Aim: find which of 10 crystals that contain phosphorus has a maximum zone-centre phonon frequency without LO shift of 328 cm⁻¹, within 20 cm⁻¹. The maximum zone-centre phonon frequency without LO shift is calculated with MACE-MPA-0 in MACE, one candidate at a time.

The candidates and their mean nearest-neighbour distance, as known from earlier calculations, are as follows.

```
candidate   structure  mean nearest-neighbour distance (Å)
Au3Bi2PS6       P-3m1                                2.710
BaLiP           P-62m                                3.007
SrHgPBr          Pmm2                                2.782
Li4Fe4As3P       Amm2                                2.405
Al8P7N            R3m                                2.286
Al5BP3N3           Cm                                1.963
HfP2           P6/mmm                                2.584
VCo2MoP4        P-6m2                                2.281
AlGa5AsP5          Cm                                2.328
CaLiNiP2        I-4m2                                2.473
```

The choice uses a trend seen before in crystals that contain phosphorus. Crystals of this kind with a larger mean nearest-neighbour distance mostly have a lower maximum zone-centre phonon frequency without LO shift.

The first candidate, BaLiP, gives 257 cm⁻¹. The result is too low. Next is a crystal with a smaller mean nearest-neighbour distance: SrHgPBr, with 2.782 Å. It gives 320 cm⁻¹. The result is within the tolerance. This crystal is the answer. The search took two runs.